**Searching crystals of space group Cmmm for a crystal of given Young's modulus**

The task is to find which of 10 crystals of space group Cmmm reaches a Young's modulus of 159.59 GPa ±9.00 GPa. Candidates are run one by one with PBE in VASP 6.6.1. Earlier calculations give the volume per atom of each candidate:

| candidate | volume per atom (Å³) |
|---|---|
| BiVO4 | 13.14 |
| Ir2RuWO8 | 11.14 |
| HfSnO4 | 12.68 |
| Mg5ZnO6 | 9.69 |
| FeCoF4 | 12.20 |
| LiInO2 | 13.72 |
| Sc2AlInN4 | 11.18 |
| Li4BrCl3 | 18.01 |
| ZnAg3 | 17.12 |
| TaCr | 15.08 |

For crystals of space group Cmmm, previous calculations show volume per atom and Young's modulus mostly moving in opposite directions: a larger volume per atom, a lower Young's modulus. The choice follows from that.

First up: LiInO2, giving 50.40 GPa. Fell short. Next, Sc2AlInN4, whose volume per atom is smaller at 11.18 Å³, gives 325.09 GPa. A straight line through the last two results puts the target at a volume per atom of about 12.71 Å³. Closest among those left is HfSnO4 (12.68 Å³), which gives 243.08 GPa. Too high. A larger volume per atom should help, so BiVO4 (13.14 Å³) comes next and yields 157.96 GPa. That is the one, so no further candidates need to be checked.